Calculations with PET-OMAD-S in UPET, one candidate at a time, look for a maximum zone-centre phonon frequency without LO shift of 788.5 cm⁻¹ within 20.0 cm⁻¹ among 10 crystals that contain titanium. Mean atomic mass, already known, for each candidate:

```
candidate	structure	mean atomic mass (u)
Ti3Si5C8	P-4	23.8
TiMoN	Pmn2_1	52.6
ZrTiTaAl5	P4/mmm	56.9
Ti2Al5Mo	P4/mmm	40.8
Ti3Nb2CN4	R3m	39.7
Ti4V3N7	C2/m	31.6
ScTiGa2	Pmm2	58.1
HfTi3Ge2	I4mm	77.9
TiIn	P4/mmm	81.3
HfTi7N4	Imm2	47.5
```

The search is guided by earlier results for crystals that contain titanium: where the mean atomic mass is higher, the maximum zone-centre phonon frequency without LO shift is mostly lower.

For Ti2Al5Mo, the first candidate, maximum zone-centre phonon frequency without LO shift is 342.4 cm⁻¹. Below the target, so a lower mean atomic mass is tried next. Ti4V3N7, at 31.6 u, gives 633.8 cm⁻¹. A straight line through the last two results puts the target at a mean atomic mass of about 26.7 u. Nearest among those left is Ti3Si5C8 (23.8 u), giving 802.2 cm⁻¹. Close enough to 788.5 cm⁻¹, so this is the crystal sought.